The search concerns SiGe2Sn (Pm): which biaxial strain in the (100) plane gives a density of 4.654 g/cm³, within 0.010 g/cm³? It is carried out with PBE in Quantum ESPRESSO. No settings other than -1.5, -0.75, 0, +0.75 and +1.5 % are available for runs.

A first run at 0 % gives 4.713 g/cm³.

The value so far is too high. Since stretching a crystal usually lowers its density, +1.5 % was run next. It gave 4.613 g/cm³.

The last two runs, joined by a straight line, point to about +0.89 %. At +0.75 %, the nearest available, 4.661 g/cm³ is obtained.

The target is reached within the tolerance, and the search is stopped.